### The pressure at which GaInAsP (P3m1) reaches a target lattice parameter c

Calculations with GFN1-xTB in tblite 0.8.0 were used to find the pressure at which GaInAsP (P3m1) has a lattice parameter c of 6.7605 Å, within 0.0050 Å. Runs can be performed at 0, 1, 2, 3 and 4 GPa, and at no other setting.

The starting point was 0 GPa, which gave 6.8139 Å. So far the result is too high. It is known that pressure usually shortens the lattice parameters. The search therefore moves to 2 GPa. There the value is 6.7626 Å. This meets the tolerance. In total, the search required two runs.